This search concerns Si3Sn (Fmm2). We want its density to come to 3.27 g/cm³, within 0.01 g/cm³, by choosing the biaxial strain in the (010) plane. Each setting is calculated with PBE in VASP. Settings in between cannot be run. The allowed settings are -1.5, -0.75, 0, +0.75 and +1.5 %.

The first setting tried is 0 %. It yields 3.33 g/cm³.
So far the result is too high. Since stretching a crystal usually lowers its density, we move to +1.5 %. The result is 3.27 g/cm³.
The result agrees with 3.27 g/cm³ within the tolerance. The search ends after two runs.